For HfO2 (P2_1/c), we searched for the share of Hf replaced by Zr at which the static permittivity equals 18.2 to within 0.1, using PBEsol as implemented in the unnamed code. Runs could be performed only at 0, 25, 50, 75 and 100 %.

At 25 %, the first calculation yields 18.8. Because the value is too high and one run gives no direction, we made a second run at 0 %. This yields 18.2. This meets the target of 18.2: the run at 0 % gives 18.2. The search needed two runs.